Finding the strain along [010] under uniaxial stress that gives NaLiAs2Se4 (Cm) a target transverse strain

For NaLiAs2Se4 (Cm), we search for the strain along [010] under uniaxial stress that gives a transverse strain of 0.7 % within 0.1 %, using PET-OMAD-S in UPET 0.3.1. A run is possible at -2, -1, +1 and +2 %, and at no setting in between or beyond.

Starting at −1 %, the calculation gives 0.4 %. Because the value is too low and a crystal that is stretched in one direction usually shrinks across it, the search chooses −2 % next. That run returns 0.7 %. This lies within the tolerance, so the search stops.